This section describes a search among 9 films that contain aluminium for an electron affinity of 3.925 eV, with a tolerance of 0.050 eV. Calculations are performed with PBE+D3 in SIESTA, one candidate at a time. The geometries are those obtained from an earlier relaxation with PBE. For each candidate, the band gap obtained in earlier calculations is shown below.

| candidate | crystal structure | film | band gap (eV) |
|---|---|---|---|
| AlCuNCl(11-20) | P3m1 | 8.1 Å | 1.3 |
| Al3As2P(11-20) | P3m1 | 6.0 Å | 0.3 |
| Al2InN3(11-20) | P3m1 | 9.8 Å | 1.2 |
| Al2O3(10-11) | R-3c | 4.0 Å | 3.3 |
| AlInCdO4(11-20) | R3m | 5.0 Å | 0.8 |
| AlN(11-20) | wurtzite | 6.3 Å | 2.8 |
| AlInP2(11-20) | R3m | 6.1 Å | 0.6 |
| GaAlN2(010) | Cm | 6.3 Å | 2.3 |
| Al4BiSbAs2(11-20) | R3m | 8.5 Å | 0.8 |

Among films that contain aluminium, earlier results show that the electron affinity is mostly smaller where the band gap is larger. The candidates are chosen with this in mind.

A first calculation is made for GaAlN2(010), yielding 3.504 eV.

A smaller band gap is sought in the next candidate because the last result lies below the target. This leads to AlCuNCl(11-20), with 1.3 eV, which gives 3.756 eV.

Drawing a straight line through the last two points, the target should sit near a band gap of 0.6 eV. AlInP2(11-20) is nearest among those left, with 0.6 eV, and comes out at 4.695 eV.

A linear estimate from the last two results places the target near a band gap of 1.2 eV. The closest remaining candidate is Al2InN3(11-20), at 1.2 eV, which yields 3.936 eV.

This is within the tolerance around the target of 3.925 eV, so this crystal is the one sought. The search is ended after four runs.